# Search over pressure for the wanted volume per atom of CsOs2O6 (Fd-3m)

This part of the work searches over pressure for CsOs2O6 (Fd-3m) until its volume per atom matches 14.02 Å³ to within 0.05 Å³, using r2SCAN calculations in the unnamed plane-wave code. For now, the set of settings we can run is limited to 0, 3, 6, 9 and 12 GPa.

The first run, at 0 GPa, gives 14.53 Å³. So far the result is too high. Since pressure lowers the volume per atom, we moved to 3 GPa next, and that gave 14.25 Å³.

From the last two points, a straight line hits the target at roughly 5.5 GPa. The closest setting on offer is 6 GPa, with a result of 13.99 Å³. With that inside the tolerance, we can stop. The search used three runs altogether.